## A target minimum direct gap among crystals that contain magnesium

The goal is a crystal with a minimum direct gap of 2.927 eV, within 0.100 eV. The candidates are 15 crystals that contain magnesium. We compute them one after another with HSE06@PBE in GPAW 26.7.0. The geometries come from an earlier relaxation with PBE. Each candidate is listed with its known mean atomic mass.

| candidate | structure | mean atomic mass (u) |
|---|---|---|
| MgZn2Cd3O6 | P3m1 | 49.0 |
| MgZn5O6 | Cm | 37.3 |
| Mg2CdO3 | I-4m2 | 34.8 |
| MgHfO3 | I4/mcm | 50.2 |
| MgBeSe2 | P6_3mc | 47.8 |
| MgSnAs2 | I-42d | 73.2 |
| Li2MgSi2O6 | R-3 | 17.3 |
| MgSn2O3 | P3m1 | 51.6 |
| LiMgP | P4/nmm | 20.7 |
| MgAgF3 | cubic perovskite | 37.8 |
| Mg3B2S6 | Pnnm | 26.1 |
| MgZnCd2Te4 | Cm | 103.1 |
| MgZn2CdTe4 | Cm | 97.2 |
| MgSn2O3 | P2_1/m | 51.6 |
| Mg3Cd3Te2SeS3 | P31m | 70.0 |

The choice of candidates follows a trend in earlier results for crystals that contain magnesium. There, a higher mean atomic mass mostly comes with a smaller minimum direct gap.

The search begins with MgZn2CdTe4. Its minimum direct gap is 1.873 eV. Since the value is below the target, we try MgSnAs2, with a lower mean atomic mass of 73.2 u. This gives 0.963 eV. MgSnAs2 departs from the expected trend. Its result lies further from the target. Other factors besides the mean atomic mass must matter. Since the value is below the target, we try Mg2CdO3, with a lower mean atomic mass of 34.8 u. This gives 2.868 eV. With 2.868 eV, Mg2CdO3 lies within the tolerance. The search ends after three runs.